Which of 12 crystals that contain silicon has a density of 12.39 g/cm³, within 0.10 g/cm³? We calculate the density with r2SCAN in VASP, one candidate at a time. The table gives the known mean atomic mass of every candidate.

```
candidate,structure,mean atomic mass (u)
Si3Sn6C,Cm,81
Hf3Si5C8,P-4,48
SiC,rock salt,20
HfSi2SnC2,Imm2,63
TiTaV2Si4,Pmm2,55
Ni3RuSi3Ge,R3,54
ZnSiN2,R3m,30
TaWSiC,R3m,101
SiGe,Iba2,50
ZrNiSi2,Pmc2_1,52
SiGeO4,P-6m2,27
ZnSiO3,R3c,28
```

For crystals that contain silicon, earlier results suggest that the density is mostly higher where the mean atomic mass is higher. We use this as a guide. First, Si3Sn6C is calculated, with a result of 5.23 g/cm³. The result is too low. Going to a higher mean atomic mass leads us to TaWSiC (mean atomic mass 101 u), with a result of 12.41 g/cm³. With this result inside the tolerance, the search stops here, after two runs.